We search 10 crystals that contain zinc for a minimum direct gap of 3.15 eV, allowing a tolerance of 0.09 eV. Each candidate is treated individually with SIESTA 5.4.2 at the PBE level.

For each candidate, the volume per atom has been determined in earlier calculations. These values are collected below.

```
candidate      structure  volume per atom (Å³)
Zn3GeTeSe2S           Pm                  25.0
Zn4CdS5              R3m                  21.0
ZnIn2O4           spinel                  13.4
Mg3ZnSi2Ge2N8         P1                  11.5
Zn4SeS3               Pm                  20.8
MgZn5Cd2Te8         P3m1                  32.4
Zn4CdSe4S            R3m                  23.9
ScZn2Al3O8          R-3m                  10.4
ZnCd4Te3S2           R3m                  30.9
Zn2GeO3             P3m1                  13.7
```

Within crystals that contain zinc, a larger volume per atom has mostly been found together with a smaller minimum direct gap in previous results, and this observation informs which candidate is examined next. The first candidate is ScZn2Al3O8, with a calculated minimum direct gap of 3.53 eV. The value lies above the target. The next candidate, Zn2GeO3, has a larger volume per atom of 13.7 Å³ and gives 1.05 eV. Drawing a straight line through the last two points, the target corresponds to a volume per atom near 10.9 Å³. Of those left, Mg3ZnSi2Ge2N8 is closest at 11.5 Å³, and its result is 3.10 eV. With this result, the desired crystal has been found after three runs in total.